I wanted to find which of 10 sheets that contain phosphorus has an ionisation energy of 6.36 eV, within 0.06 eV, calculating the ionisation energy for one candidate at a time with HSE06@PBE in GPAW 26.7.0. The geometries come from a prior relaxation with PBE+D3(BJ). The table below gives the band gap of each candidate, taken from earlier calculations.

```
candidate          form  band gap (eV)
Al2PCl         2 layers           1.25
AlB3P2N2   single layer           2.68
Pd3P2S8    single layer           2.97
SiGeP2     single layer           2.39
SnP2S6         2 layers           2.12
AsPS3          4 layers           2.57
GeP        single layer           2.35
AsPO4          3 layers           5.87
NbInP2Br2  single layer           0.84
LiPH2O2    single layer           6.81
```

Earlier results for sheets that contain phosphorus show that those with a larger band gap mostly have a higher ionisation energy. I use this to guide the choice.

My first calculation was for Pd3P2S8. It gave 7.35 eV.

Since the value exceeds the target, I took Al2PCl, whose band gap is smaller at 1.25 eV. The result was 6.40 eV.

This crystal is the one I was looking for.